To find which of 12 crystals that contain tungsten comes within 0.10 eV/atom of a formation energy of −1.89 eV/atom, I ran r2SCAN in the unnamed code for one candidate at a time. The mean atomic mass of each candidate is already known and is listed below.

| candidate | structure | mean atomic mass (u) |
|---|---|---|
| Zr2V2WMo | C2/m | 94.0 |
| Ti2NbWSi4 | Pmm2 | 60.6 |
| SrW2O6 | C2/m | 61.3 |
| W2MoC3 | P-6m2 | 83.3 |
| V2RuWO10 | Pmn2_1 | 39.1 |
| W2SiGe | Cmmm | 117.1 |
| ZrWO4 | Pc | 56.5 |
| WMoGe | R3m | 117.5 |
| VWC | Pmn2_1 | 82.3 |
| TaW2 | CdI2 type | 182.9 |
| AlWSeS3 | Amm2 | 64.3 |
| WP | WC type | 107.4 |

Among crystals that contain tungsten, a higher mean atomic mass has mostly gone with a higher formation energy in earlier results. That guided the choice here.

First candidate: W2SiGe, giving 0.41 eV/atom. Above the target. V2RuWO10 has a lower mean atomic mass, 39.1 u, and gives −1.95 eV/atom. So this crystal is the one that was wanted, and no further candidates need to be checked.